# Strain along [001] under uniaxial stress as a handle on the density of ZrHfPb2O6 (Pmm2)

The question is at which strain along [001] under uniaxial stress the density of ZrHfPb2O6 (Pmm2) reaches 8.851 g/cm³, within 0.006 g/cm³. I answered it with PBE calculations in VASP. Runs are limited to -1.6, -0.8, 0, +0.8 and +1.6 %, and no other settings are available.

The first run, at 0 %, gives 8.791 g/cm³.

As the value is too low and stretching a crystal usually lowers its density, the search shifts to -0.8 %. That run gave 8.822 g/cm³.

A straight line through the last two runs hits the target at about -1.55 %. The nearest setting available is -1.6 %, which gives 8.854 g/cm³.

The search ends at -1.6 %, with 8.854 g/cm³ against 8.851 g/cm³, after three runs in total.